For HfTeF2 (P4/mmm), the biaxial strain in the (001) plane giving a density of 6.304 g/cm³ within 0.020 g/cm³ is sought by calculation (PBEsol, VASP). Settings that can be run are limited to -2, -1, 0, +1 and +2 %.

Starting at 0 %, the result is 6.199 g/cm³.

Value too low at this point. Because stretching a crystal usually lowers its density, the correction points toward -1 %. Run at -1 %: 6.318 g/cm³. That meets the target 6.304 g/cm³ within tolerance. Search stopped after two runs.